Finding the biaxial strain in the (001) plane that gives CuAgHgI4 (P222) a chosen density

At which biaxial strain in the (001) plane does CuAgHgI4 (P222) have a density of 5.54 g/cm³, within 0.01 g/cm³? Calculations with PBE in VASP provide the answer. The calculations can only be run at the following settings: -2, -1, 0, +1 and +2 %.

At +1 %, the starting point, the result is 5.50 g/cm³. Our current result is too low. We know from physics that stretching a crystal usually lowers its density. This points to -1 % as the next setting, and the calculation gives 5.59 g/cm³. The linear estimate from the last two runs is about +0.1 %. The nearest available setting is 0 %, and there the value is 5.54 g/cm³. This agrees with the target within the tolerance, which concludes the search.